Density of ZnS (P6_3mc) as a function of biaxial strain in the (10-10) plane

For ZnS (P6_3mc), the density is to be brought to 4.243 g/cm³, within 0.010 g/cm³, by choice of biaxial strain in the (10-10) plane. Each run is a calculation with r2SCAN in VASP 6.6.1. The set of settings for which results can be obtained is limited to -2, -1, 0, +1 and +2 %.

The first run, at 0 %, gives 4.138 g/cm³.
The current result is too low. It is known that stretching a crystal usually lowers its density. The search therefore moves to -1 %, which yields 4.188 g/cm³.
A line through the last two points meets the target at about -2.1 %. The run at -2 %, the nearest setting, yields 4.238 g/cm³.
The deviation from the target 4.243 g/cm³ is within the tolerance. The search ends here.

The runs described above are listed below in the order in which they were made.

| strain (%) | density (g/cm³) |
|---|---|
| 0 | 4.138 |
| -1 | 4.188 |
| -2 | 4.238 |